To find a crystal with a shear modulus of 22.72 GPa, within 3.00 GPa, among 10 crystals of three elements, we calculate the shear modulus of the candidates one by one, with MACE-MPA-0 in MACE 0.3.16.

The table below gives the volume per atom of the candidates, as found in earlier calculations.

| candidate | structure | volume per atom (Å³) |
|---|---|---|
| HfMo5N6 | P-31m | 10.35 |
| TiNb2Mo5 | Cm | 16.33 |
| W2MoO9 | P-3m1 | 14.35 |
| Mg2ZnPd | P4/mmm | 16.74 |
| In2Si3O9 | P6_3/mcm | 12.82 |
| AuPd2Sn | P4/mmm | 17.56 |
| Si4GeC | P3m1 | 17.45 |
| Si4GeSn | P3m1 | 23.23 |
| Ga2In3Sb5 | R3m | 33.59 |
| AlCu2Ag | P4mm | 14.03 |

For crystals of three elements, earlier results suggest that where the volume per atom is larger, the shear modulus is mostly lower. That points us toward the next candidate. First we calculate AuPd2Sn and obtain 31.15 GPa. The result exceeds the target. Next comes Si4GeSn, with a larger volume per atom of 23.23 Å³, and it gives 34.91 GPa. The result for Si4GeSn went against the rule of thumb, away from the target. This shows the volume per atom is not the whole story, and the search continues. Since the value is too high, we pick a candidate with a larger volume per atom. That is Ga2In3Sb5, at 33.59 Å³, which yields 19.99 GPa. That matches the target of 22.72 GPa, so this crystal is the one sought.